**Strain along [001] under uniaxial stress as a handle on the volume per atom of TaMo3S8 (Imm2)**

So, for TaMo3S8 (Imm2), we're looking for the strain along [001] under uniaxial stress where the volume per atom comes out at 17.457 Å³, within 0.010 Å³. Each run is a GFN1-xTB calculation in tblite 0.8.0. Before guessing, remember that the setting can only be -1, -0.5, 0, +0.5 and +1 %, because those are the runs we are able to do.

We start at 0 % and get 17.407 Å³.

With the value too low, and given that stretching a crystal usually gives it more volume, the next setting to try is +0.5 %. It gives 17.463 Å³.

Close enough to 17.457 Å³, and the search ends after two runs.

Between the runs, an interpolation puts exactly 17.457 Å³ at about +0.446 %.